Screening crystals that contain dysprosium for a specified bulk modulus

Among 9 crystals that contain dysprosium, a bulk modulus of 157 GPa, within 6 GPa, is sought. Each candidate is calculated in turn with MACE-MPA-0 in MACE.

For each candidate, the mean nearest-neighbour distance from earlier calculations is:

| candidate | structure | mean nearest-neighbour distance (Å) |
|---|---|---|
| DyPtBi | half-Heusler | 2.9103 |
| DyTaO4 | P2/c | 1.9912 |
| Dy2TaNbO8 | P2 | 1.9925 |
| LaDyRu6B4 | P6/mmm | 2.3397 |
| LaDyRu6BC3 | P-6m2 | 2.3010 |
| DyYN2 | P4/mmm | 2.4550 |
| KDyTe2 | R-3m | 3.2212 |
| DyGaO3 | R3c | 2.0215 |
| DyTlTeSe | R3m | 3.0831 |

Earlier results for crystals that contain dysprosium show that a larger mean nearest-neighbour distance mostly goes with a lower bulk modulus. This guides the choice of candidates.

Starting with DyPtBi gives a bulk modulus of 93 GPa.

The value lies below the target, so DyYN2 is chosen for its smaller mean nearest-neighbour distance, 2.4550 Å. It yields 160 GPa.

This is within the tolerance, and the search stops at this crystal after two runs.